Candidates for a target volume per atom among crystals that contain sodium

Among 12 crystals that contain sodium, a crystal with a volume per atom of 15.154 Å³ ± 0.700 Å³ is sought. Candidates are calculated one by one with LDA in GPAW 26.7.0. For all candidates the mean atomic mass is available in advance, as listed below.

| candidate | structure | mean atomic mass (u) |
|---|---|---|
| NaSbSe2 | R-3m | 76 |
| NaMoO3 | cubic perovskite | 33 |
| RbNaPb2I6 | P4/mmm | 128 |
| BaNaP | P-62m | 64 |
| NaPb | P4/mmm | 115 |
| NaSn3 | Cu3Au type | 95 |
| BaNaAs | P-6m2 | 78 |
| Na3Pb2 | Cmmm | 97 |
| NaWO3 | cubic perovskite | 51 |
| NaNbSe2 | P6_3/mmc | 68 |
| Na2In2SeS3 | Cm | 56 |
| NaTaSO2 | P4/mmm | 54 |

In earlier results for crystals that contain sodium, mean atomic mass and volume per atom mostly rise together, with a higher mean atomic mass corresponding to a larger volume per atom. Candidates are chosen accordingly. Starting with Na2In2SeS3 gives 20.607 Å³. Above target, so the next choice is NaMoO3, with a lower mean atomic mass of 33 u. It yields 11.101 Å³. Linear estimate from the last two points: target at a mean atomic mass of about 43 u. Closest remaining candidate: NaWO3, at 51 u. Result: 11.280 Å³. The result is too low. NaTaSO2, with a higher mean atomic mass of 54 u, follows and gives 14.790 Å³. This crystal satisfies the tolerance for the target value 15.154 Å³, which ends the search after four runs.